At which pressure does the volume per atom of In2Ag (I4/mcm) reach 21.381 Å³, within 0.060 Å³? This is answered with PET-OMAD-S calculations in UPET 0.3.1. Only the following settings can be run: 0, 1, 2 and 4 GPa.

A first calculation at 0 GPa gives 21.747 Å³. So far the result is too high. From physics we know that pressure lowers the volume per atom. Following that, the next run is at 1 GPa, which gives 21.408 Å³. With this, the target 21.381 Å³ is met within the tolerance. The search is complete.